Target: an in-plane stress of -23.0 GPa for WSi2 (I4/mmm), to within 2.0 GPa. Variable: biaxial strain in the (110) plane. Calculations: mBEEF, VASP. Calculations are available only at -3, -1.5, +1.5 and +3 %.

Run 1: -1.5 %, result -10.1 GPa. It is known that more stretching needs more tensile stress. As the value so far is too high, the search continued with -3 %. The result was -21.9 GPa. The deviation from the target -23.0 GPa is within the tolerance, so the search stops here.